The maximum gap near the Fermi level of germanium-doped crystals and a search for a set value

Among 12 germanium-doped crystals, we search for a maximum gap near the Fermi level of 2.4 eV, with a tolerance of 0.1 eV. The maximum gap near the Fermi level is calculated for one candidate after another, with PBE in GPAW.

The following table gives the distance to the site's neighbours of every candidate, taken from earlier calculations.

| candidate | crystal structure | defect | mean distance to neighbours (Å) |
|---|---|---|---|
| Al2InN3 | Cm | Ge-doped, cell of 36 atoms | 1.9347 |
| AlAs | zinc blende | Ge-doped, cell of 54 atoms | 2.4747 |
| Al5AsP4 | R3m | Ge-doped, cell of 30 atoms | 2.4655 |
| Al5GaAs6 | Cm | Ge-doped, cell of 36 atoms | 2.4676 |
| Li3PS4 | Fmm2 | Ge-doped, −0.75% biaxial strain in the (110) plane, cell of 32 atoms | 2.2324 |
| Al4AsP3 | P-4m2 | Ge-doped, +1.5% biaxial strain in the (001) plane, cell of 32 atoms | 2.5005 |
| SiC7 | P-42m | Ge-doped, −1% biaxial strain in the (001) plane, cell of 32 atoms | 1.8143 |
| AlInAs2 | R3m | Ge-doped, −1.2% biaxial strain in the (0001) plane, cell of 28 atoms | 2.5367 |
| BN | – | Ge-doped, sheet, cell of 32 atoms | 1.8373 |
| BP | wurtzite | Ge-doped, cell of 36 atoms | 2.0703 |
| Al5As4P | Imm2 | Ge-doped, cell of 30 atoms | 2.4729 |
| K3Au3Sb2 | R-3m | Ge-doped, cell of 32 atoms | 2.4905 |

For germanium-doped crystals, earlier results show that the distance to the site's neighbours and the maximum gap near the Fermi level mostly move in opposite ways. So a larger distance to the site's neighbours points to a smaller maximum gap near the Fermi level. I chose candidates with this in mind.

The first candidate is Ge-doped Al5GaAs6. Its maximum gap near the Fermi level comes out as 0.9 eV. The value is too low, so the next crystal needs a smaller distance to the site's neighbours. We try Ge-doped BP (2.0703 Å) and get 0.9 eV. That value is too low. We move to a smaller distance to the site's neighbours and take Ge-doped SiC7, whose distance to the site's neighbours is 1.8143 Å. The result is 2.4 eV. That matches the target of 2.4 eV within the tolerance. The search ends with this crystal.